Screening point defects in crystals that contain nitrogen for a chosen defect formation energy

The task is to find, among 14 point defects in crystals that contain nitrogen, a crystal with a defect formation energy of 2.70 eV, give or take 0.20 eV. We compute the candidates one by one with PET-OMat-S in UPET 0.3.1.

The table lists the outward shift of the neighbours of each candidate from earlier calculations.

| candidate | crystal structure | defect | mean outward shift of neighbours (Å) |
|---|---|---|---|
| AlIn2Sb2N | P3m1 | Al vacancy, cell of 23 atoms | 0.008 |
| Al2GaBN4 | Fmm2 | B-on-Ga antisite, cell of 32 atoms | -0.279 |
| Ta5NbN6 | Cm | Ta vacancy (site 4 of 4), cell of 23 atoms | 0.110 |
| YScInN3 | Imm2 | Sc-on-Y antisite, cell of 30 atoms | -0.074 |
| Ti4Cr2CN | P-3m1 | N vacancy, cell of 31 atoms | 0.069 |
| ZrNbCN | R3m | Zr-on-Nb antisite, cell of 28 atoms | 0.016 |
| Zr8C3N5 | Cm | C vacancy (site 3 of 3), cell of 31 atoms | 0.082 |
| ZnSnN2 | R3m | Sn vacancy, cell of 27 atoms | 0.208 |
| TiNb3N4 | P-6m2 | Ti vacancy, cell of 31 atoms | 0.105 |
| TiCrN2 | P4/mmm | N vacancy (next to 2 Cr and 4 Ti), cell of 31 atoms | 0.058 |
| GaIn3AsN3 | P3m1 | N vacancy (next to 4 In), cell of 31 atoms | -0.202 |
| Hf2TiCN2 | P-3m1 | Ti vacancy, cell of 23 atoms | 0.099 |
| Ga2InN3 | P3m1 | Ga vacancy (site 1 of 4), cell of 35 atoms | 0.323 |
| HfTi3CN3 | R3m | Hf vacancy, +4.5% biaxial strain in the (0001) plane, cell of 31 atoms | 0.101 |

Among point defects in crystals that contain nitrogen, outward shift of the neighbours and defect formation energy mostly rise together: a larger outward shift of the neighbours tends to mean a higher defect formation energy. This guides our choice. The search begins with the B-on-Ga antisite in Al2GaBN4. The result is -0.52 eV. The value is below the target. We move to a larger outward shift of the neighbours and try the Al vacancy in AlIn2Sb2N (0.008 Å), which gives 2.81 eV. The result meets the target of 2.70 eV, so this is our crystal.